This brief looks for the number of layers at which MoTe2 (P6_3/mmc) has a minimum direct gap of 2.32 eV, to within 0.01 eV. The calculations use PBE0@PBE and are run with GPAW 26.7.0. Before these calculations, all structures were relaxed with rev-vdW-DF2. For reference, the available settings are 1, 2, 3 and 4 layers, and no others.

At 2 layers, the first calculation yields 2.20 eV.

The value is below the target, and a single run cannot tell the direction, so we try 1 layer next. The result is 2.32 eV.

This lies within the tolerance, so the search ends after two runs.